I wanted to find the biaxial strain in the (001) plane at which VW2 (Fmmm) has a volume per atom of 14.58 Å³ (tolerance 0.03 Å³), so I ran VASP with PBEsol at several settings. Any run I do has to be at one of -1.6, -0.8, 0, +0.8 and +1.6 %, as no other settings are possible.

At 0 %, the first result was 14.83 Å³. The last result was too high, and since stretching a crystal usually gives it more volume, -1.6 % was the sensible next setting. That run gave 14.57 Å³. Close enough to the target, so I stopped here.